The aim was to find, among 17 crystals that contain magnesium, one whose band gap is 1.257 eV to within 0.100 eV. I used LDA in SIESTA 5.4.2 and calculated one candidate at a time. The structures used here were relaxed beforehand with PBEsol.

The table below gives the known mean atomic mass of every candidate.

| candidate | structure | mean atomic mass (u) |
|---|---|---|
| MgMn3Cd2Te6 | P4/mmm | 98 |
| MgTa2O6 | P4_2/mnm | 54 |
| NaMgGa8 | C2/m | 61 |
| Mg6Zn2Te7Se | Imm2 | 78 |
| Mg3BeO4 | P3m1 | 18 |
| MgZnGa4O8 | F-43m | 35 |
| MgZn2Cd2Te5 | Imm2 | 102 |
| Mg2ZnCdO4 | C2/m | 36 |
| Mg2Zn4Te3S3 | P3m1 | 66 |
| CaMg3O4 | Pm-3m | 22 |
| Mg5ZnO6 | Cmmm | 24 |
| MgZn | P6_3/mmc | 45 |
| Mg2ScTaO6 | Pmm2 | 37 |
| MgInB2C2 | Pmm2 | 31 |
| MgPbSeS | Pmm2 | 86 |
| Mg4Cd3Se3S4 | R3m | 57 |
| MgSe | wurtzite | 52 |

For crystals that contain magnesium, earlier results indicate that a higher mean atomic mass mostly goes with a smaller value of band gap, and I chose the candidates with this in mind.

For the first candidate, Mg5ZnO6, the band gap is 2.916 eV. That is too high, so I turned next to a crystal with a higher mean atomic mass: MgTa2O6, whose mean atomic mass is 54 u. It gives 2.722 eV. Too high, so I looked for a higher mean atomic mass and took Mg6Zn2Te7Se (78 u). The result is 0.422 eV. The linear estimate from the last two results is a mean atomic mass of about 69 u. Among the remaining crystals, Mg2Zn4Te3S3 with 66 u is nearest, and its result is 0.697 eV. Since the result is too low, the next candidate has a lower mean atomic mass. I chose Mg4Cd3Se3S4 (57 u), which gives 1.256 eV. This crystal is the one I was looking for.